We searched 11 crystals that contain gallium for a maximum zone-centre phonon frequency without LO shift of 493.00 cm⁻¹ within 20.00 cm⁻¹, calculating one candidate at a time with MACE-MPA-0 in MACE 0.3.16.

Earlier calculations give the bulk modulus of each candidate:

\begin{tabular}{lrr}
\hline
candidate & structure & bulk modulus (GPa) \\
\hline
GaInSbAs & Pmm2 & 47.3 \\
Al3Ga3As4N2 & P3m1 & 75.5 \\
YGaO3 & cubic perovskite & 188.8 \\
GaAuSe2 & P3m1 & 46.0 \\
Al2GaInS6 & Cm & 64.6 \\
AlGaS3 & R-3c & 72.3 \\
TaGaO4 & Pmc2\_1 & 78.6 \\
VGaO4 & Cmmm & 173.7 \\
Al3Ga2InP6 & Pm & 86.2 \\
AlGa4BP6 & Cm & 81.7 \\
AlGaBP3 & C222\_1 & 88.3 \\
\hline
\end{tabular}

Among crystals that contain gallium, a higher bulk modulus has mostly gone with a higher maximum zone-centre phonon frequency without LO shift in earlier results. The choice follows this. For VGaO4, the first candidate, the result is 735.91 cm⁻¹. Above the target, hence AlGaBP3 next, whose bulk modulus of 88.3 GPa is lower. Result: 480.88 cm⁻¹. That matches 493.00 cm⁻¹ within tolerance, and this crystal is the one looked for, found after two runs.